Tuning the density of V3WTe7Se (Pm) through the biaxial strain in the (001) plane

At which biaxial strain in the (001) plane does the density of V3WTe7Se (Pm) come to 7.543 g/cm³, within 0.009 g/cm³? This is answered with calculations using rev-vdW-DF2 in VASP. At settings other than -1, -0.5, 0, +0.5 and +1 %, no runs could be done.

We start at 0 %, which gives 7.584 g/cm³. Up to this point the value was too high. It is known that stretching a crystal usually lowers its density, so the search moved to +1 % and obtained 7.489 g/cm³.

A straight line through the last two runs reaches the target at about +0.43 %. The nearest available setting is +0.5 %, which gives 7.539 g/cm³. The result lies close enough to 7.543 g/cm³ to count as a match, and the search stopped here.